**Crystal selection by band gap among crystals that contain zinc**

Among 9 crystals that contain zinc, a crystal with a band gap of 1.53 eV (tolerance 0.10 eV) is sought. Each candidate is calculated separately with PBE+D3 in CP2K 2026.2. The geometries are those obtained from an earlier relaxation with PBEsol. Each candidate is listed with its mean atomic mass, which does not need to be calculated.

```
candidate      structure  mean atomic mass (u)
MgZn4CdO6             C2                  41.2
Sr3Ca3Zn2Au2        Amm2                  90.8
Mg5Zn2O7            C2/m                  26.0
Zn2SeS               R3m                  60.4
MgZnSi2N4           P2_1                  25.2
Zn4Cd8Te4SeS7         P1                  82.3
ZnGeN2               R3m                  41.5
Mg2ZnS3            P-3m1                  35.0
Zn4CdTe5              Cm                 101.2
```

Among crystals that contain zinc, a higher mean atomic mass has mostly gone with a smaller band gap in earlier results. The next candidate is chosen on this basis.

Candidate 1: MgZnSi2N4. Calculated band gap: 3.77 eV.

The value is too high. Zn4Cd8Te4SeS7, with its higher mean atomic mass of 82.3 u, is calculated next and yields 0.77 eV.

Assuming a linear relation between the last two points gives 67.8 u. The remaining candidate closest to this in mean atomic mass is Zn2SeS (60.4 u). Its value is 1.51 eV.

This crystal is the one sought, and the search ends.